The task: among 12 crystals of space group P6_3/mmc that contain sulfur, find one with a formation energy of -2.350 eV/atom, within 0.070 eV/atom. Each candidate is calculated in turn with r2SCAN in the unnamed code. Each candidate has a known mean nearest-neighbour distance. These values come from earlier calculations and are listed below.

```
candidate  mean nearest-neighbour distance (Å)
LiAlS2                                    2.30
AlAgS2                                    2.37
SrNiS3                                    2.46
BaS                                       3.11
TaPbS2                                    2.59
Ir2CS                                     2.27
AlCuS2                                    2.20
Sn2SN2                                    2.27
AlAuS2                                    2.33
LiCuS                                     2.42
BaNiS3                                    2.49
BaVS3                                     2.57
```

Earlier results for crystals of space group P6_3/mmc that contain sulfur show a trend. Those with a larger mean nearest-neighbour distance mostly have a lower formation energy. This guides the choice. Candidate one is AlAuS2. Its calculated formation energy is -0.878 eV/atom. The value is above the target. Next is TaPbS2, with a larger mean nearest-neighbour distance of 2.59 Å. It gives -1.027 eV/atom. Above target, so the search turns to a larger mean nearest-neighbour distance. BaS has 3.11 Å and gives -2.312 eV/atom. The result matches -2.350 eV/atom within the tolerance. The search among the crystals stops here.